Which of 15 crystals that contain gallium has a minimum direct gap of 2.9 eV, within 0.1 eV? We calculate the minimum direct gap with evGW0@r2SCAN in VASP, one candidate at a time. The structures used here come from an earlier relaxation with r2SCAN, not with the method of the present calculations. Here are the candidates with their mean atomic mass, which is known in advance.

| candidate | structure | mean atomic mass (u) |
|---|---|---|
| AlGa2In2P5 | R3m | 55.09 |
| AlGa2As3 | I-4m2 | 65.20 |
| AlGa2In2As5 | R3m | 77.07 |
| GaAgHg2Se3S | Cm | 105.97 |
| GaN | wurtzite | 41.87 |
| YGaN2 | R-3m | 46.66 |
| MgGaInO4 | R3m | 38.98 |
| AlGa2P3 | I-4m2 | 43.23 |
| Ga3SbAsP | Cm | 72.80 |
| MgGa2Se4 | I-42m | 68.52 |
| AlGa4In3N8 | Pm | 47.65 |
| GaInN2 | R-3m | 53.14 |
| LiGaO2 | I4_1/amd | 27.17 |
| AlGa2Sb3 | I-4m2 | 88.62 |
| Sc2GaInN4 | C2/m | 41.31 |

Among crystals that contain gallium, earlier results suggest that the minimum direct gap is mostly smaller when the mean atomic mass is higher. The search makes use of this trend. The first candidate is MgGa2Se4, with a minimum direct gap of 2.7 eV. Since the result is below the target, we look for a lower mean atomic mass. AlGa2As3, at 65.20 u, gives 2.0 eV. For AlGa2As3, the value moved away from the target, contrary to the rule of thumb. This shows that the mean atomic mass does not decide everything, and we continue. Since the result is below the target, we look for a lower mean atomic mass. GaInN2, at 53.14 u, gives 1.5 eV. The result for GaInN2 went the wrong way, despite the rule of thumb. The mean atomic mass alone does not settle the question, so we keep searching. Since the result is below the target, we look for a lower mean atomic mass. LiGaO2, at 27.17 u, gives 6.3 eV. Drawing a straight line through the previous two points, the target should be near a mean atomic mass of 45.57 u. The nearest remaining candidate is YGaN2, at 46.66 u, which gives 2.9 eV. The search ends here, as this crystal matches what we were looking for.